# On the biaxial strain in the (0001) plane at which W2TeSe3 (P3m1) attains a set in-plane stress

Sought: the biaxial strain in the (0001) plane at which the in-plane stress of W2TeSe3 (P3m1) reaches 4.39 GPa, within 0.60 GPa. This is answered by calculations with r2SCAN+rVV10 in the unnamed plane-wave code. Only the settings -3, -1.5, +1.5 and +3 % can be used for runs.

The search begins at -3 %, which gives -7.35 GPa. The value so far is too low. Since more stretching needs more tensile stress, -1.5 % was run next. It gave -3.46 GPa. A straight line through the two latest results meets the target at about +1.5 %. The setting +1.5 % is taken as nearest and gives 3.10 GPa. Progress was made in the right direction, but more is needed. A run at +3 % gives 5.90 GPa. +1.5 % and +3 % are neighbouring settings. The target of 4.39 GPa lies between their results, but neither is within the tolerance. The closest is +1.5 %, with 3.10 GPa. Linear interpolation between the two results puts the target at about +2.2 %.